**Determination of the strain along [001] under uniaxial stress at which Mg2CdPI2Cl (P4/mmm) attains a specified uniaxial stress**

Which strain along [001] under uniaxial stress gives Mg2CdPI2Cl (P4/mmm) a uniaxial stress of -0.695 GPa, to a tolerance of 0.100 GPa? Runs with PBE in GPAW settle the question. The available runs are limited to the settings -2, -1, +1 and +2 %.

Starting at +2 %, one obtains 1.189 GPa. The search has so far produced a value that is too high. Because more stretching needs more tensile stress, it proceeds to +1 %, where the result is 0.629 GPa. A linear estimate from the last two results places the target near -1.4 %. The closest setting that can be used is -1 %, which yields -0.705 GPa. This falls within the tolerance of the target, so the search ends.

The complete sequence of runs is tabulated below.

```
strain (%)  uniaxial stress (GPa)
2                           1.189
1                           0.629
-1                         -0.705
```